### Candidates among crystals of space group Amm2 for a chosen formation energy

Among 10 crystals of space group Amm2, one with a formation energy of -1.8585 eV/atom (tolerance 0.0600 eV/atom) is sought. The formation energy is calculated candidate by candidate using PBEsol in GPAW.

Earlier calculations give the following mean nearest-neighbour distance for the candidates:

```
candidate	mean nearest-neighbour distance (Å)
Mg2Cd2SeS3	2.48
TaPb2AsO6	1.96
YPt2Mo	2.76
Ti2TaPd3Ge3	2.54
Zr2HfTiNb2N6	2.18
TiVSi4	2.47
Sn7C	2.52
Li2Nb3TeS6	2.47
Ba2SiGe	2.97
NaLaHf2O6	2.13
```

Candidates are picked using a trend seen in earlier results for crystals of space group Amm2, where a larger mean nearest-neighbour distance mostly goes with a higher formation energy.

The first calculation, for Mg2Cd2SeS3, gives a formation energy of -0.9902 eV/atom.

Too high, so Zr2HfTiNb2N6 is chosen next for its smaller mean nearest-neighbour distance of 2.18 Å. Its result is -1.6713 eV/atom.

A linear estimate from the last two results points to a mean nearest-neighbour distance of roughly 2.10 Å. The closest remaining candidate is NaLaHf2O6, at 2.13 Å, which gives -3.2537 eV/atom.

Search closed after three runs. On the evidence gathered, the wanted mean nearest-neighbour distance should lie between 2.13 Å and 2.18 Å. None of the candidates not yet calculated falls in that window. Of those calculated, Zr2HfTiNb2N6 came nearest, at -1.6713 eV/atom.